At which strain along [100] under uniaxial stress does the volume per atom of Sr2In2O5 (Ima2) reach 15.65 Å³, within 0.01 Å³? We answer this with r2SCAN calculations in VASP 6.6.1. The available settings are -0.8, 0, +0.8 and +1.6 %. Runs at any other setting are not possible.

We begin with 0 % and obtain 15.69 Å³.

So far the result is too high. Because stretching a crystal usually gives it more volume, the next setting is -0.8 %. It gives 15.65 Å³.

This meets the target. The search is over after two runs.